Searching crystals of four elements for a chosen elastic constant C13

Which of 12 crystals of four elements has an elastic constant C13 of 38.1 GPa, within 4.0 GPa? To find out, the elastic constant C13 is calculated with r2SCAN in the unnamed plane-wave code, one candidate at a time.

Earlier calculations give the volume per atom of each candidate, as listed below.

```
candidate    structure  volume per atom (Å³)
GaInAg2Te4         I-4                32.379
LiCuIBr           P3m1                26.734
Ba2TiPbO6         P4mm                14.431
LiGa3As2Se2      P-4m2                22.990
ZrHfTi2N4         P4mm                10.818
AlGaInN3        P6_3mc                12.396
CuAgRhIr          P3m1                14.256
MgCd2Se2S        I-4m2                26.790
Mg3TeSeS          P3m1                27.339
CdHgTeSe          P3m1                32.198
Zn5HgTe5S         P3m1                28.113
K3NaSe2O8        P-3m1                15.777
```

Among crystals of four elements, a larger volume per atom has mostly gone with a lower elastic constant C13 in earlier results, and the search uses this to pick candidates.

The first candidate is CdHgTeSe, with an elastic constant C13 of 30.1 GPa. The value is below the target, so the next choice is Mg3TeSeS, with a smaller volume per atom of 27.339 Å³, and it gives 31.0 GPa. That is too low, so the next candidate should have a smaller volume per atom: LiCuIBr, at 26.734 Å³. It gives 16.7 GPa. The value for LiCuIBr moves the wrong way, showing that more than volume per atom matters. The search carries on. Since the result is too low, the search turns to LiGa3As2Se2, whose volume per atom is smaller at 22.990 Å³. Its result is 34.7 GPa. This crystal meets the target, and the search stops here.